Goal: find the biaxial strain in the (010) plane at which SrRuO3 (Imma) has a density of 6.404 g/cm³ (±0.020 g/cm³). All runs used PET-OMat-S in UPET. Runs are only available at -2, -1, 0, +1 and +2 %.

Starting at 0 %: 6.322 g/cm³. So far the result is too low. Because stretching a crystal usually lowers its density, the setting moves to −2 %, which gives 6.487 g/cm³. A linear estimate from the last two runs points to about −1.0 %, so I ran the nearest setting, −1 %: 6.414 g/cm³. That is within the tolerance, so the search stops here.

The runs described above, in order:

| strain (%) | density (g/cm³) |
|---|---|
| 0 | 6.322 |
| −2 | 6.487 |
| −1 | 6.414 |